Runs with Tersoff in LAMMPS 22 Jul 2025 are used to determine the biaxial strain in the (001) plane at which SiGe (zinc blende) has a maximum zone-centre phonon frequency without LO shift of 446.43 cm⁻¹, within 0.30 cm⁻¹. Runs can be carried out at -1, -0.5, 0, +0.5 and +1 %, and nowhere in between.

A first run at -0.5 % yields 451.34 cm⁻¹. This is too high, and a single run does not show which way to move, so a second run is made at 0 %. It gives 446.55 cm⁻¹. That is close enough to the target of 446.43 cm⁻¹, and the search stops after two runs.